Selecting crystals that contain scandium by Young's modulus

Among 13 crystals that contain scandium, one with a Young's modulus of 414 GPa within 10 GPa is sought. PET-MAD-S 1.6 calculations in UPET 0.3.1 treat one candidate at a time. Earlier calculations provide the volume per atom for all candidates, as shown here.

| candidate | volume per atom (Å³) |
|---|---|
| Sc2BiF9 (Cmmm) | 18.752 |
| Sc6GaInN8 (Fmm2) | 13.219 |
| YSc2GaN4 (C2/m) | 11.786 |
| YScInN3 (Amm2) | 15.069 |
| Sc3AlIn2N6 (P3m1) | 14.105 |
| Sc2AlN3 (P4/mmm) | 10.404 |
| ScIn5N6 (P3m1) | 15.378 |
| Sc2AlGaP4 (P4/mmm) | 18.137 |
| ScTiN2 (R-3m) | 10.351 |
| YSc3GaN5 (R3m) | 11.518 |
| Sc2GaN3 (I4/mmm) | 10.777 |
| Sc2GaN3 (Immm) | 10.756 |
| Mg3ScAg4 (Im-3m) | 18.660 |

Within crystals that contain scandium, earlier data link a larger volume per atom with a lower Young's modulus in most cases. This guides the choice, and the rule is not applied beyond crystals that contain scandium.

The search begins with Sc2GaN3 (Immm), whose Young's modulus comes out at 328 GPa.

The next candidate, ScTiN2, has a smaller volume per atom of 10.351 Å³ and gives 410 GPa.

This matches the target of 414 GPa within the tolerance, so the crystal is the one looked for.